Aim: among 13 crystals that contain aluminium, find one with a minimum optical phonon frequency of 43.55 cm⁻¹, within 5.00 cm⁻¹. Candidates are calculated one by one with PBEsol in the unnamed code.

The table lists the volume per atom of each candidate, as known from earlier calculations.

| candidate | volume per atom (Å³) |
|---|---|
| Zn2AlAuTe4 (I-42m) | 28.67 |
| ZrAlGa2 (Heusler) | 17.59 |
| AlGaNi2 (Heusler) | 11.76 |
| AlGaBi2 (P3m1) | 31.85 |
| AlGa2InAs4 (Amm2) | 24.03 |
| Al5InN6 (P31m) | 11.18 |
| AlCuS2 (I-42d) | 18.05 |
| AlBiS3 (R3c) | 20.94 |
| TiAlCoRh (P4mm) | 12.96 |
| NbAl10W (P312) | 15.56 |
| Sc2AlGaN4 (Cm) | 10.09 |
| Al5InP6 (P3m1) | 21.22 |
| NbAlPtRu (P4mm) | 14.69 |

Since a larger volume per atom has mostly meant a lower minimum optical phonon frequency for crystals that contain aluminium in earlier results, the next candidate is picked by its volume per atom.

The first candidate, AlGaBi2, gives 25.37 cm⁻¹. Since the result falls short of the target, the next candidate is chosen with a smaller volume per atom. This is Zn2AlAuTe4, with a volume per atom of 28.67 Å³, and its calculation yields 34.93 cm⁻¹. The linear estimate from the last two results is a volume per atom of about 25.80 Å³. The closest remaining candidate is AlGa2InAs4, at 24.03 Å³: 44.70 cm⁻¹. That matches the target of 43.55 cm⁻¹, so this is the crystal sought, found after three runs.